Finding the biaxial strain in its plane that gives BiSb3Te3Se3 (single layer) the wanted film height

At what biaxial strain in its plane does the film height of BiSb3Te3Se3 (single layer) come to 6.98 Å, within 0.02 Å? This is settled by calculations with VASP using PBEsol. It should be kept in mind that the available settings are limited to -1.2, 0, +1.2 and +2.4 %.

A calculation at -1.2 % provides the starting value of 7.23 Å.

A value that is too high at the very end of the range leaves only the settings on one side to be tried, and the search accordingly moved to +1.2 %, where the result was 7.04 Å.

A straight line through the last two runs reaches the target at about +2.0 %, and the nearest available setting, +2.4 %, gives 6.94 Å.

The search thus closed without success. Between the adjacent settings +1.2 % and +2.4 % the result passes through the target of 6.98 Å, yet neither of them lies within the tolerance. The nearer is +2.4 %, which gives 6.94 Å, and linear interpolation between the two results points to a setting of about +1.9 %.